The question is which of 13 crystals that contain phosphorus has a volume per atom of 33.282 Å³, within 0.500 Å³. Candidates were calculated one after another with PBEsol using VASP. The candidates are listed below together with their known mean atomic mass.

| candidate | structure | mean atomic mass (u) |
|---|---|---|
| Ba2Ag2SbP | P-6m2 | 107.19 |
| Al2PN | P3m1 | 24.74 |
| Cs2AgPCl6 | Fm-3m | 61.74 |
| SrLiAlIn2P4 | P-42m | 52.79 |
| BaPTe3 | P2_1/c | 110.22 |
| Ta2NbPO10 | Cm | 46.13 |
| CdAsP | I2_12_12_1 | 72.77 |
| InSnPS6 | R3 | 50.76 |
| Ca3Ag3As2P | P-62c | 69.41 |
| AlGa3In2AsP5 | Cm | 57.97 |
| Ga3BP3N | Amm2 | 40.86 |
| Al5In3Sb2As2P4 | Cm | 62.29 |
| BaMgPCl | P4/nmm | 57.01 |

Among crystals that contain phosphorus, a higher mean atomic mass has been found in earlier results to go mostly with a larger volume per atom, and the choice of candidates was guided accordingly. For Cs2AgPCl6, the first candidate, the calculation gave 26.147 Å³. Too low a result led to the choice of a crystal with a higher mean atomic mass, namely Ba2Ag2SbP (107.19 u), which yielded 28.073 Å³. A crystal with a higher mean atomic mass was needed after this low value, and BaPTe3, at 110.22 u, was calculated, giving 33.412 Å³. Since the result corresponds to the target of 33.282 Å³, this crystal was taken as the one sought.